To pin down the biaxial strain in the (001) plane at which Sr2MgWO6 (Fm-3m) had a density of 6.292 g/cm³, within 0.020 g/cm³, a series of r2SCAN runs was made in VASP. Only a fixed set of settings was available for the simulations: 0, +1.2, +2.4 and +3.6 %.

The initial run was made at 0 % and gave 6.406 g/cm³. With the current value too high, the search drew on a basic fact: stretching a crystal usually lowers its density. Following it, the next run was made at +2.4 % and gave 6.198 g/cm³. A straight line through the last two runs reached the target at about +1.3 %. The nearest available setting was +1.2 %, which gave 6.302 g/cm³. That settled it. The result lay within the tolerance, and three runs had been enough.